Which of 12 point defects in crystals that contain germanium has a maximum gap near the Fermi level of 1.992 eV, within 0.060 eV? We calculate the maximum gap near the Fermi level for one candidate at a time with PBE in VASP. The table below lists the distance to the site's neighbours of each candidate from earlier calculations.

| candidate | crystal structure | defect | mean distance to neighbours (Å) |
|---|---|---|---|
| Zr3Ge3N8 | R3 | O-doped, cell of 28 atoms | 2.0849 |
| Ge3N4 | I-43d | Se-doped, cell of 28 atoms | 2.3574 |
| SiGe3O8 | C2/m | 16.7% Ga | 1.9730 |
| Si5Ge | P2/m | As-doped, cell of 24 atoms | 2.4677 |
| ZnIn2GeO6 | R-3 | Bi-doped, cell of 40 atoms | 2.2032 |
| Ge2SiN4 | I-42d | S-doped, cell of 28 atoms | 2.2527 |
| ZrHfGe2O8 | I-4 | Nb-doped, cell of 24 atoms | 1.9486 |
| MgGeN2 | R-3m | Sb-doped, cell of 28 atoms | 2.3106 |
| HfGeSn2O8 | Cmm2 | Ga-doped, cell of 24 atoms | 2.0376 |
| Si2GeC3 | P3m1 | Ga-doped, cell of 24 atoms | 2.0514 |
| RuGeS | Pmn2_1 | Sn-doped, cell of 24 atoms | 2.6082 |
| Si3GeO8 | P2/m | 12.5% N | 1.8336 |

Earlier results for point defects in crystals that contain germanium suggest a rule. Those with a larger distance to the site's neighbours mostly show a smaller maximum gap near the Fermi level, and this steers the choice.

First we calculate Ga-doped HfGeSn2O8: the maximum gap near the Fermi level is 1.862 eV. This is too low, so the next candidate has a smaller distance to the site's neighbours: SiGe3O8 with 16.7% Ga, with 1.9730 Å. It gives 2.027 eV. This crystal meets the target of 1.992 eV, and the search stops here.